We search among 11 crystals of space group P-3m1 that contain silver for one with a density of 7.2 g/cm³ within 0.2 g/cm³, computing one candidate after the other with PBE in VASP.

For each candidate, the mean atomic mass is already known:

```
candidate   mean atomic mass (u)
Mg2CdAg3                    80.8
In2AgSn                    114.1
AgAu5Sn6                   150.4
AgAuPd6Sn4                 118.2
Ga3Ag2                      85.0
RbAgI2                     111.8
LiAgGe2B2                   46.9
Li2MgAg3                    60.3
Al6Ni3Ag                    44.6
AlAgTe2                     97.5
K3AgSe2O8                   36.5
```

Among crystals of space group P-3m1 that contain silver, a higher mean atomic mass mostly goes with a higher density, according to earlier results. This guides our choice of candidates.

1. A first calculation for Li2MgAg3 yields 5.9 g/cm³.
2. The result falls short of the target. Next comes Mg2CdAg3, whose mean atomic mass is higher at 80.8 u, and it yields 7.2 g/cm³.

With this the target 7.2 g/cm³ is reached, and this crystal is our answer. The search uses two runs.